### Finding the biaxial strain in the (11-20) plane at which WSiC2 (P6_3mc) reaches a target mean nearest-neighbour distance

For WSiC2 (P6_3mc), we searched for the biaxial strain in the (11-20) plane yielding a mean nearest-neighbour distance of 1.907 Å within 0.002 Å, with each run calculated at the PBEsol level in VASP. Runs can be carried out only at -3, -2, -1 and 0 %, with no intermediate settings.

At −3 %, the initial run returns 1.896 Å. With the current value too low, the choice of the next setting follows from the fact that stretching a crystal usually moves its atoms apart. Accordingly, −2 % is calculated next and yields 1.907 Å. This agrees with the target of 1.907 Å within the tolerance, and the search therefore ends here.